At which pressure does the change in volume per atom of Nb3Pt (Pm-3n) come to −2.5 %, within 0.1 %? Calculations with PBEsol in VASP give the answer. Results can be looked up for the settings 2, 4, 6 and 8 GPa, but not for any intermediate setting.

Starting at 8 GPa, we obtain −3.3 %. With the first run at the edge of the range and its value too low, there is just one direction left. We continue with 4 GPa and obtain −1.7 %. The last two runs, joined by a straight line, point to about 6.0 GPa. The nearest available setting is 6 GPa. It gives −2.5 %. With this result the target of −2.5 % is met, and the search ends.

All runs mentioned above appear in the table below, listed in the order in which they were made.

| pressure (GPa) | change in volume (%) |
|---|---|
| 8 | −3.3 |
| 4 | −1.7 |
| 6 | −2.5 |